# Selection among crystals of space group Imm2 by effective hole mass

To find a crystal with an effective hole mass of 1.3 mₑ (tolerance 0.1 mₑ) among 11 crystals of space group Imm2, we calculated candidates individually with TASK in GPAW. Structural relaxation had been carried out beforehand with PBEsol. As a starting point, the following table gives the band gap of each candidate from earlier calculations.

```
candidate  band gap (eV)
Si4GePb            0.433
MgHg2Te2S          0.858
BeCd2SeS2          3.101
B3Sb2As            1.012
BaSn2PbO6          2.623
MgCd2SeS2          3.236
Cd2HgSeS2          1.534
CdHg2Te2S          0.481
SiGe2SnO8          3.324
BeHg2Te2S          0.579
ZnCd2SeS2          2.624
```

For crystals of space group Imm2, earlier results indicate that the effective hole mass is mostly larger where the band gap is larger. This served as a guide in the search.

Starting with CdHg2Te2S, we obtain an effective hole mass of 0.1 mₑ. With the value below the target, we turned to ZnCd2SeS2, whose band gap is larger at 2.624 eV, giving 0.4 mₑ. The result falls short of the target. Moving to a larger band gap, we calculated SiGe2SnO8 (3.324 eV) and obtained 1.3 mₑ. This crystal is therefore the one sought, and the search ended after three runs.